One of 10 crystals with the Heusler structure that contain ruthenium is wanted with a lattice parameter a of 5.9589 Å, within 0.0100 Å. Candidates are calculated one at a time with PET-MAD-S 1.6, using UPET. The following table gives the known mean atomic mass for every candidate.

```
candidate  mean atomic mass (u)
Ru2SiGe                    75.7
PtRu2W                    145.3
TiTaRu2                   107.7
InRu2W                    125.2
RuWGe2                    107.5
Al2NiRu                    53.4
TiNbRu2                    85.7
ScTaRu2                   107.0
TiRu2Si                    69.5
Al2RhRu                    64.5
```

Past results for crystals with the Heusler structure that contain ruthenium suggest that a higher mean atomic mass mostly comes with a larger lattice parameter a. The search leans on that tendency when picking candidates.

The calculation begins with ScTaRu2 and returns 6.3533 Å. The value lies above the target. A lower mean atomic mass is needed, and Al2NiRu, with 53.4 u, gives 5.8426 Å. A linear estimate places the target at a mean atomic mass of around 65.6 u, so the next candidate is Al2RhRu, whose mean atomic mass is 64.5 u. It gives 5.9657 Å. With that, the target of 5.9589 Å is met within the tolerance, and the search has found its crystal after three runs.